**Finding a crystal with a target elastic constant C33 among crystals of space group P3m1 that contain carbon**

Which of 13 crystals of space group P3m1 that contain carbon has an elastic constant C33 of 471.3 GPa, within 20.0 GPa? We calculate the elastic constant C33 for one candidate at a time, with MACE-MPA-0 in MACE.

The table below lists the formation energy of every candidate, taken from earlier calculations.

```
candidate   formation energy (eV/atom)
HfTiMo2CN3                       −0.69
Ti2CrCN2                         −1.15
TaVCN                            −0.56
Hf5NbC3N3                        −1.37
HfMo2SiC2                        −0.27
TiNb4CN4                         −0.95
Si4GeC                            0.28
TiTaNbC3                         −0.73
TaSi4C5                          −0.14
Si6GeSn2C7                        0.19
ZrWC2                            −0.01
HfSi3Ge2C2                        0.03
Ta2VMoC2                         −0.46
```

We can use a trend from earlier results: in crystals of space group P3m1 that contain carbon, a higher formation energy usually comes with a lower elastic constant C33.

Starting with HfTiMo2CN3, we get an elastic constant C33 of 645.0 GPa. To come down, we choose TaSi4C5, whose formation energy is higher, at −0.14 eV/atom. Its result is 442.6 GPa. Draw a straight line through the last two results: it reaches the target at a formation energy of about −0.22 eV/atom. Among those left, HfMo2SiC2 with −0.27 eV/atom is nearest. Its result is 257.2 GPa. The result for HfMo2SiC2 moved away from the target, against the rule of thumb, so formation energy is not all that counts. We continue the search. Since the value is too low, the next candidate has a lower formation energy: TaVCN with −0.56 eV/atom, giving 542.5 GPa. The last two results give a linear estimate of about −0.49 eV/atom for the formation energy. Of the remaining crystals, Ta2VMoC2, at −0.46 eV/atom, is nearest, and it gives 477.0 GPa. So this is the crystal we wanted, found after five runs.